We're looking through 9 crystals that contain aluminium for a maximum zone-centre phonon frequency without LO shift of 329.8 cm⁻¹, with a tolerance of 20.0 cm⁻¹. The maximum zone-centre phonon frequency without LO shift of each candidate is calculated with PET-OMat-S in UPET 0.3.1 as we go. We can write down the volume per atom for each candidate, since earlier calculations already give it:

<table>
<tr><th>candidate</th><th>volume per atom (Å³)</th></tr>
<tr><td>Al8Co3Ni4Rh (P4/mmm)</td><td>12.094</td></tr>
<tr><td>YSc8AlGa2N12 (C2/m)</td><td>11.326</td></tr>
<tr><td>TiNbAl2Cu4 (Pmm2)</td><td>14.189</td></tr>
<tr><td>Al2GaIn2N5 (C2)</td><td>12.798</td></tr>
<tr><td>Al2GaSb2As (Pm)</td><td>27.872</td></tr>
<tr><td>AlBAsN (Pmm2)</td><td>12.497</td></tr>
<tr><td>TiAl (WC type)</td><td>16.620</td></tr>
<tr><td>ZnAlAsS (R3m)</td><td>21.952</td></tr>
<tr><td>Al2MoO6 (P-31m)</td><td>9.547</td></tr>
</table>

We can lean on earlier results here. For crystals that contain aluminium, a larger volume per atom mostly comes with a lower maximum zone-centre phonon frequency without LO shift.

Starting with TiNbAl2Cu4, we get a maximum zone-centre phonon frequency without LO shift of 359.0 cm⁻¹. That is too high, so a crystal with a larger volume per atom comes next: TiAl, with a volume per atom of 16.620 Å³. It gives 349.9 cm⁻¹. If the change between the last two results were linear, the target would sit at a volume per atom of about 21.990 Å³. Among those left, ZnAlAsS is closest at 21.952 Å³. It gives 394.0 cm⁻¹. Here the rule of thumb fails, since ZnAlAsS ends up further from the target, so something besides the volume per atom plays a part. A crystal with a larger volume per atom was needed after this high value, and Al2GaSb2As, at 27.872 Å³, was calculated, giving 335.7 cm⁻¹. This is the crystal that meets 329.8 cm⁻¹, and we stop.